# A search over thickness of a film with (11-20) faces for a given ionisation energy in GaBP2 (P3m1)

To see at which thickness of a film with (11-20) faces GaBP2 (P3m1) attains an ionisation energy of 5.295 eV, within 0.030 eV, we run a sequence of calculations with PBE in VASP 6.6.1. It is worth stating the constraint explicitly: the only settings available for runs are 3.5, 5.3, 7.1 and 8.8 Å.

The first calculation is done at 8.8 Å. It gives 4.969 eV. The first run used a setting at one end of the available range, and its value came out too low. Only settings on one side remain, so the next run uses 5.3 Å. It gives 5.313 eV. The result is close enough to the target of 5.295 eV, and no further runs are needed.